# Band gap of crystals of space group P31m and selection of a candidate

Among 11 crystals of space group P31m, a crystal with a band gap of 1.133 eV ± 0.060 eV is sought. Candidates are calculated one after another using GPAW at the PBE level. All structures were relaxed beforehand with PBEsol, and these geometries were kept for the present calculations.

The mean atomic mass is known for all candidates, as shown in the table.

\begin{tabular}{lr}
\hline
candidate & mean atomic mass (u) \\
\hline
GaIn2Cu3Se3S3 & 69 \\
Cd6Te3SeS2 & 100 \\
Ga2InCu3Se3S3 & 65 \\
Cu6I3Br2F & 78 \\
Pb3SeS2 & 127 \\
PdBi2 & 175 \\
MgZn5O6 & 37 \\
Ga5InN6 & 46 \\
InB5N6 & 21 \\
PtBi2 & 204 \\
Si2SnC & 47 \\
\hline
\end{tabular}

In earlier results for crystals of space group P31m, the mean atomic mass and the band gap mostly move in opposite directions: a higher mean atomic mass goes with a smaller band gap. This trend is used in selecting the next candidate.

A first calculation for PtBi2 gave a band gap of 0.000 eV. Being below the target, the result points to a lower mean atomic mass. For PdBi2 (mean atomic mass 175 u), the calculation gave 0.000 eV. To bring the value up, the next pick had a lower mean atomic mass. It was Pb3SeS2, whose mean atomic mass was 127 u, and the result was 1.168 eV. The value falls within the tolerance, so the search was stopped at this crystal.